Using PET-OMAD-S in UPET, we search for the biaxial strain in the (010) plane at which the volume per atom of ZrMo5N6 (C2/m) equals 10.38 Å³ to within 0.02 Å³. In answering this, we are restricted to the settings at which a run can be made, namely 0, +1, +2 and +3 %.

The first run, at +1 %, gives 10.25 Å³. So far the result is too low. Physics tells us that stretching a crystal usually gives it more volume, and following that hint we move to +2 %, where the value comes out at 10.38 Å³. This meets the target of 10.38 Å³ within the tolerance, which brings the search to an end.